### Selection among crystals of space group P3m1 that contain arsenic by minimum direct gap

The aim is to identify, among 8 crystals of space group P3m1 that contain arsenic, a crystal whose minimum direct gap is 0.253 eV within 0.060 eV. Candidates are calculated sequentially with LAK, using VASP. Structural relaxation preceded the calculations and was carried out with PBEsol.

The mean atomic mass of each candidate is already known and is listed below.

\begin{tabular}{lr}
\hline
candidate & mean atomic mass (u) \\
\hline
GaIn2As3 & 87 \\
AlIn2SbAs2 & 88 \\
B3BiSbAs & 73 \\
Ga3SbAs2 & 80 \\
AlGa2As3 & 65 \\
GaAlAs2 & 62 \\
Al3Sb2As & 67 \\
Al2In2AsP3 & 56 \\
\hline
\end{tabular}

Among crystals of space group P3m1 that contain arsenic, a higher mean atomic mass has in earlier results mostly gone with a smaller minimum direct gap, and the choice is made accordingly.

The first candidate is GaIn2As3, with a calculated minimum direct gap of 0.430 eV. As the result lies above the target, AlIn2SbAs2 is chosen next for its higher mean atomic mass of 88 u. It yields 0.212 eV. This meets the target within the tolerance, and the crystal sought is thus identified.